At which pressure does the lattice parameter a of ZrTe (Pnma) reach 7.3704 Å, within 0.0030 Å? To answer this, calculations with MS-PBEl in VASP are run at several settings. For this question we are restricted to runs at 0, 1, 2 and 3 GPa.

At 2 GPa, the initial run gives a value of 7.3243 Å. The result up to this point is too low. It is known that pressure usually shortens the lattice parameters, so the setting has to be shifted accordingly, and with 0 GPa the calculation gives 7.3686 Å. With this result inside the tolerance, the search stops, having taken two runs in total.